We look for the strain along [0001] under uniaxial stress that gives Ga2AsP (R3m) a mean nearest-neighbour distance of 2.4725 Å, within 0.0020 Å. Each run is a GFN1-xTB calculation in tblite 0.8.0. Runs were possible at a fixed set of settings only. These were -1.5, 0, +1.5 and +3 %.

We start at 0 %. The result is 2.4523 Å. The current value is too low. Here the physics helps, since stretching a crystal usually moves its atoms apart. The next setting is therefore +1.5 %. It gives 2.4644 Å.

A linear estimate puts the target at roughly +2.5 %. We try +3 %, the nearest setting, and get 2.4719 Å. This is close enough to the target of 2.4725 Å. The search stops after three runs.